Which biaxial strain in the (111) plane gives ScGa3 (Cu3Au type) the wanted volume per atom

This section looks for the biaxial strain in the (111) plane at which the volume per atom of ScGa3 (Cu3Au type) is 16.467 Å³, within 0.020 Å³. All runs use PBEsol in the unnamed code. Calculations can be carried out only at the following settings: -2.25, -1.5, -0.75 and 0 %.

Starting at 0 %, the result is 16.627 Å³. Because stretching a crystal usually gives it more volume, a value that is too high indicates which side to search next. The choice is −0.75 %, giving 16.474 Å³. This is within the tolerance of the target, and the search ends.